# Screening crystals of two elements for a given elastic constant C12

Using SevenNet with SevenNet-l3i5, the elastic constant C12 is calculated for candidates from 10 crystals of two elements, one at a time, until one reaches 136.2 GPa within 6.0 GPa.

The candidates and their volume per atom, as obtained in earlier calculations, are tabulated below.

| candidate | volume per atom (Å³) |
|---|---|
| HfC (zinc blende) | 16.03 |
| Cd3Sb2 (Pn-3m) | 32.79 |
| Fe5Mo3 (Im-3m) | 12.57 |
| Ni5Pd (P-6m2) | 11.74 |
| Co7W (P4/mmm) | 11.44 |
| CoCu2 (I4/mmm) | 11.61 |
| NbP (rock salt) | 16.39 |
| Ni3Pt (Cu3Au type) | 12.15 |
| YP (rock salt) | 22.88 |
| Zr3C2 (R-3c) | 15.73 |

For crystals of two elements, previous results indicate that the elastic constant C12 is mostly lower where the volume per atom is larger, and the search makes use of this.

NbP is taken first, and its elastic constant C12 is 50.7 GPa. The result lies below the target. The next choice, Co7W, has a smaller volume per atom of 11.44 Å³ and gives 179.0 GPa. A straight line through the two most recent results gives an estimated volume per atom of 13.09 Å³ for the target. Fe5Mo3, whose volume per atom of 12.57 Å³ is the nearest available, gives 208.7 GPa. The result for Fe5Mo3 moved away from the target, against the rule of thumb, so the volume per atom is evidently not the only factor. The search continues. Since the result is above the target, HfC is chosen next for its larger volume per atom of 16.03 Å³. Its result is 137.8 GPa. That matches the target of 136.2 GPa to within tolerance, so this crystal is the one sought, found after four runs.